## The density of GaAlAs2 (P3m1) as a function of biaxial strain in the (0001) plane

This exercise finds the biaxial strain in the (0001) plane giving GaAlAs2 (P3m1) a density of 4.46 g/cm³, within 0.01 g/cm³. All runs are GFN1-xTB calculations in tblite. The calculations can be set up for the following settings and no others: -1.5, -0.75, 0, +0.75 and +1.5 %.

The first run, at 0 %, gives 4.49 g/cm³.

So far the result is too high. We know that stretching a crystal usually lowers its density. This points to +0.75 % as the next setting, which gives 4.44 g/cm³.

No available setting meets the target of 4.46 g/cm³. It lies between the results for the neighbouring settings 0 % and +0.75 %, but both miss the tolerance. The best of the two is +0.75 %, which gives 4.44 g/cm³. Linear interpolation places the target near +0.45 %.